### A search among crystals that contain sodium for a given volume per atom

This search covers 16 crystals that contain sodium. We seek a volume per atom of 17.676 Å³ within 0.700 Å³. Each candidate is calculated in turn with PBEsol in VASP 6.6.1. For each candidate, the known mean atomic mass is given below.

| candidate | structure | mean atomic mass (u) |
|---|---|---|
| Na2TaNbO6 | R-3 | 41.6 |
| Na3As | Fm-3m | 36.0 |
| NaTaO3 | Cmcm | 50.4 |
| NaHSe | Pbcm | 34.3 |
| NaCu4SeS3 | P3m1 | 50.3 |
| NaTiTa2O6 | Fm-3m | 52.9 |
| BaNa2 | P6_3/mmc | 61.1 |
| Na2Mn3P2Cl2 | C2/c | 38.2 |
| Na4AgBr2Cl3 | Immm | 46.6 |
| Na2SnSbCO7 | P2_1/m | 34.2 |
| NaLaSn2S6 | P4/mmm | 59.2 |
| NaS3N | R-3c | 26.6 |
| NaLiTiMoO6 | R3 | 27.0 |
| Na2YBiSb | P4/nmm | 93.1 |
| NaBiTeSe | R3m | 109.6 |
| Na9Sb2P | Immm | 40.1 |

For crystals that contain sodium, mean atomic mass and volume per atom mostly rise together in earlier results. A higher mean atomic mass therefore suggests a larger volume per atom. The search begins with Na3As, which gives 22.223 Å³. Since the value is too high, we try NaS3N. Its mean atomic mass of 26.6 u is lower. The result is 18.306 Å³. It meets the target within the tolerance. The search ends after two runs.